This section follows a search through 15 crystals of space group C2/m for a mean nearest-neighbour distance of 1.8108 Å, with a tolerance of 0.0400 Å, where each candidate was calculated in turn with vdW-DF-C09 in SIESTA.

Each candidate's mean atomic mass, available before the search, appears in the table below.

| candidate | mean atomic mass (u) |
|---|---|
| ZrHf2Te2S4 | 92.4 |
| IrRu | 146.6 |
| BiSbTe3 | 142.7 |
| AlBAs2 | 46.9 |
| BaSi2 | 64.5 |
| Ga4Ni3 | 65.0 |
| SbSeS | 77.6 |
| ZrSi3O8 | 25.3 |
| Sr2HfTaO6 | 63.1 |
| TiSi3O8 | 21.7 |
| HgMo4Pb | 131.9 |
| SiGePb2O8 | 53.6 |
| Ni2Cu5 | 62.2 |
| Mg3ZnO4 | 25.3 |
| GeSnBi4Se8 | 118.5 |

Among crystals of space group C2/m, a higher mean atomic mass has mostly gone along with a larger mean nearest-neighbour distance in earlier results, which served as a guide in this search.

The search begins with Ga4Ni3, which gives a mean nearest-neighbour distance of 2.4142 Å.

The value is too high, which points to a crystal with a lower mean atomic mass, and TiSi3O8, whose mean atomic mass is 21.7 u, yields 1.8012 Å.

This is the crystal that was sought, and the search ends here.